In this example, the biaxial strain in the (0001) plane is sought at which the volume per atom of Cu7Mo6 (R-3m) reaches 13.61 Å³, within 0.02 Å³. The question is answered by calculations with MACE-MPA-0 in MACE. Runs are restricted to a fixed set of settings, namely 0, +1, +2 and +3 %.

First, the calculation is run at +3 %, giving 13.94 Å³.

The result obtained so far is too high. This can be corrected by using the fact that stretching a crystal usually gives it more volume. On that basis +2 % is chosen, giving 13.77 Å³.

A straight line through the last two runs reaches the target at about +1.1 %. The nearest setting available is +1 %, where 13.61 Å³ is obtained.

This is within the tolerance, so the search is complete.